Selection by formation energy from crystals of space group R3m that contain gold

Candidates are taken from 8 crystals of space group R3m that contain gold and calculated one by one with Quantum ESPRESSO at the PBEsol level, until one has a formation energy within 0.0500 eV/atom of -0.4054 eV/atom.

Mean atomic mass of the candidates, known in advance:

| candidate | mean atomic mass (u) |
|---|---|
| AlAuTeSe | 108 |
| GaAuTeSe | 118 |
| AlAuO2 | 64 |
| In5Au2Sb7 | 130 |
| InAuTe2 | 142 |
| ZnAlAuO4 | 50 |
| InAuTeSe | 130 |
| Li4CdAu2Sn | 82 |

In earlier results for crystals of space group R3m that contain gold, mean atomic mass and formation energy mostly rise together: a higher mean atomic mass means a higher formation energy. This informs which candidate is tried.

ZnAlAuO4 is calculated first. Result: -1.3636 eV/atom. Below target. A candidate with a higher mean atomic mass is taken: AlAuTeSe, mean atomic mass = 108 u, giving -0.2460 eV/atom. The value is too high. Li4CdAu2Sn, whose mean atomic mass is lower at 82 u, is calculated next and gives -0.4869 eV/atom. The search ended without a match. Based on the results so far and the rule that guided the search, the wanted crystal should have a mean atomic mass between 82 u and 108 u. None of the untried candidates lies in that range. The closest result was that of Li4CdAu2Sn, at -0.4869 eV/atom.